Tuning the density of Mn2As3P2Cl3 (P31m) by share of Cl replaced by Br

At what share of Cl replaced by Br does Mn2As3P2Cl3 (P31m) have a density of 3.95 g/cm³, within 0.04 g/cm³? rev-vdW-DF2 runs in VASP are used to find out. The available settings are 0, 33.3, 66.7 and 100 %, and nothing in between can be run.

A first calculation at 33.3 % returns 4.20 g/cm³. That is too high. One run cannot show which way to go, so a second one follows at 0 %. It gives 3.96 g/cm³. That is within the tolerance of the target, so the search ends.